The question here is which of 10 crystals that contain palladium has a maximum zone-centre phonon frequency without LO shift of 381.27 cm⁻¹, within 9.00 cm⁻¹. The maximum zone-centre phonon frequency without LO shift was calculated with PET-OMat-S in UPET 0.3.1, for one candidate at a time. From earlier calculations, the mean nearest-neighbour distance of each candidate is known. We list these values here.

```
candidate	mean nearest-neighbour distance (Å)
Ni2Pd2SiGe (P4mm)	2.37
MnFe2PdPt2 (P4/mmm)	2.69
In3Pd3Sn2 (R3m)	2.82
MnCoPd2 (Pmmm)	2.68
AlFeCu3Pd3 (P-4m2)	2.64
AuPdSn8 (C222)	2.85
NiPdGe2 (Pmn2_1)	2.44
TiNi2PdSi8 (Cmmm)	2.39
InAuPd2 (P3m1)	2.78
Fe5Co3Pd2 (P4/mmm)	2.52
```

For crystals that contain palladium, earlier results indicate that the maximum zone-centre phonon frequency without LO shift is mostly lower where the mean nearest-neighbour distance is larger. The choice of candidates follows this trend.

We started with AlFeCu3Pd3, which gives 280.49 cm⁻¹.

Since the result is too low, we moved to a smaller mean nearest-neighbour distance and calculated NiPdGe2 (2.44 Å), obtaining 253.42 cm⁻¹.

With NiPdGe2, the result went the wrong way, which means the mean nearest-neighbour distance is not all that counts. We nevertheless continue the search. Since the result is too low, we moved to a smaller mean nearest-neighbour distance and calculated Ni2Pd2SiGe (2.37 Å), obtaining 401.24 cm⁻¹.

A linear estimate from the last two results places the target near a mean nearest-neighbour distance of 2.38 Å. The closest remaining candidate is TiNi2PdSi8, at 2.39 Å, which gives 377.34 cm⁻¹.

That matches the target of 381.27 cm⁻¹, so this is the crystal sought, found after four runs.